### Mean nearest-neighbour distance of Zn4SiSn3P8 (C2) as a function of biaxial strain in the (001) plane

The biaxial strain in the (001) plane is varied until the calculated mean nearest-neighbour distance of Zn4SiSn3P8 (C2) comes within 0.002 Å of 2.388 Å. All runs use HSE06 in VASP 6.6.1. The setting can take only the values -1.2, 0, +1.2 and +2.4 %, and no others are available for calculation.

Starting at -1.2 %, the calculation gives 2.351 Å. At this stage the result was too low. It is known that stretching a crystal usually moves its atoms apart. Accordingly, the search moved to 0 %, where the calculated value was 2.364 Å.

The straight line through the two most recent points crosses the target at about +2.2 %. A run at +2.4 %, the nearest available setting, gives 2.387 Å. As this is within the tolerance of the target value, no further runs were made. The search required three runs.